This example searches 13 crystals that contain antimony for a band gap of 0.34 eV, within 0.07 eV. Using VASP with HSE03, we calculate the candidates one by one. Before these calculations, the structures had been relaxed with another method, PBE. The table below gives the known mean atomic mass of each candidate.

```
candidate,mean atomic mass (u)
GaSb (wurtzite),95.7
Al12Sb3As8P (Cm),55.0
InSb (zinc blende),118.3
Al3In2Sb5 (R3m),91.9
VBi2SbO8 (P-1),59.9
BSb (zinc blende),66.3
InSbAsP (Pmm2),85.6
Al6SbAs4P (Cm),51.2
AlIn2Sb2As (P3m1),95.8
Al3Sb2As (P3m1),66.6
GaAlSb2 (Pmn2_1),85.1
FeRuSb2O6 (C2/m),49.6
AlInSbAs (Pmm2),84.6
```

Among crystals that contain antimony, earlier results show a general pattern: where the mean atomic mass is higher, the band gap is mostly smaller. This helps guide the search.

The search starts with Al3Sb2As, which gives 0.67 eV.

This is above the target. A higher mean atomic mass should help. AlInSbAs has a mean atomic mass of 84.6 u, and its result is 0.57 eV.

Too high. Al3In2Sb5, with a higher mean atomic mass of 91.9 u, comes next. It yields 0.95 eV.

Contrary to the rule of thumb, Al3In2Sb5 takes us further from the target. This shows that the mean atomic mass is not the only thing that matters, and we go on. Since the value is too high, the search moves to a higher mean atomic mass and takes InSb (118.3 u), which yields 0.00 eV.

Below the target: a lower mean atomic mass is needed, and AlIn2Sb2As, at 95.8 u, gives 0.00 eV.

As the value falls short of the target, a crystal with a lower mean atomic mass is chosen next. This is GaSb, at 95.7 u, and the result is 0.33 eV.

That is close enough to 0.34 eV, and the search ends with this crystal.